Target: volume per atom of 5.37 Å³ for C (diamond), within 0.03 Å³. Setting to vary: biaxial strain in the (110) plane. Calculations with LDA in CP2K 2026.2. We can compute at -3, -1.5, 0, +1.5 and +3 % and at no other settings.

First calculation at 0 % gives 5.52 Å³.

-1.5 % is next, because stretching a crystal usually gives it more volume and the value so far is too high. It gives 5.37 Å³.

This meets the target of 5.37 Å³. Done after two runs.